Target band gap among crystals of space group R3 that contain oxygen

The aim is to find which of 11 crystals of space group R3 that contain oxygen has a band gap of 1.35 eV, within 0.10 eV. The band gap is calculated with PBE in CP2K, one candidate at a time.

The table lists the known mean atomic mass of every candidate.

```
candidate,mean atomic mass (u)
Li2TiMoO6,25.37
Na3VH6O7,14.00
Na3TaH6O7,21.64
LiNbAgSbO6,42.55
Na3NbH6O7,16.47
Ag6MoSiO8,56.20
AlInO3,37.96
Mg2ZrTiO6,28.37
GaInO3,46.51
Mg2ZrSiO6,26.39
LuAlBi2O6,71.59
```

For crystals of space group R3 that contain oxygen, earlier results show that a higher mean atomic mass mostly goes with a smaller band gap, and the choice of candidates follows this.

The first candidate is AlInO3, with a band gap of 2.29 eV.

To lower the result, GaInO3 is chosen for its higher mean atomic mass of 46.51 u. It gives 1.40 eV.

The result meets the target of 1.35 eV within tolerance, and the search ends with this crystal after two runs.